The aim here is to find the pressure at which NbAs (I4_1md) has a shear modulus of 78.2 GPa, give or take 0.6 GPa. Each run uses PET-OMAD-S in UPET. Runs can be done only at 0, 2.5, 5 and 10 GPa, and at no other settings.

First up is 0 GPa, giving 75.5 GPa. Run one used an extreme setting, and its value was too low. That leaves settings on one side only, and 2.5 GPa comes next, giving 78.1 GPa. That is within tolerance of the target, so the search stops here after two runs.